Problem: 9 films that contain magnesium are candidates for an ionisation energy of 5.741 eV, within 0.070 eV. We calculate them one by one with PBEsol in VASP 6.6.1. From earlier calculations, the candidates have the following values of band gap.

<table>
<tr><th>candidate</th><th>crystal structure</th><th>film</th><th>band gap (eV)</th></tr>
<tr><td>MgZnSe2(11-20)</td><td>R3m</td><td>6.1 Å</td><td>2.269</td></tr>
<tr><td>MgSe(10-10)</td><td>wurtzite</td><td>7.3 Å</td><td>2.724</td></tr>
<tr><td>Mg3ZnS4(11-20)</td><td>R-3m</td><td>5.5 Å</td><td>0.361</td></tr>
<tr><td>SrMgTi2O6(0001)</td><td>–</td><td>9 Å, Sr at the surface</td><td>2.484</td></tr>
<tr><td>MgSiO3(100)</td><td>C2/m</td><td>10.3 Å</td><td>3.183</td></tr>
<tr><td>MgCd2C3N6(010)</td><td>C2/m</td><td>5.2 Å</td><td>2.278</td></tr>
<tr><td>MgGeN2(010)</td><td>Pna2_1</td><td>6.6 Å</td><td>2.025</td></tr>
<tr><td>Mg3H2I2Cl2(100)</td><td>–</td><td>7 Å, I at the surface</td><td>2.478</td></tr>
<tr><td>MgTe(11-20)</td><td>wurtzite</td><td>16.0 Å</td><td>2.554</td></tr>
</table>

For films that contain magnesium, earlier results show that those with a larger band gap mostly have a higher ionisation energy, so the choice follows band gap.

The first candidate is SrMgTi2O6(0001), with an ionisation energy of 3.155 eV.

To bring the value up, we choose a larger band gap. MgSiO3(100) has 3.183 eV and gives 6.526 eV.

By a straight line through the last two points, the target needs a band gap near 3.020 eV. MgSe(10-10), with 2.724 eV, is closest among the rest and yields 6.326 eV.

Too high, so the next pick has a smaller band gap: MgTe(11-20), 2.554 eV, giving 5.888 eV.

Solution. To reach 5.741 eV, the wanted crystal would need a band gap between 2.484 eV and 2.554 eV, as follows from the results and the search rule. No untried candidate falls in this interval, and the search closes here. The closest value obtained was 5.888 eV, for MgTe(11-20).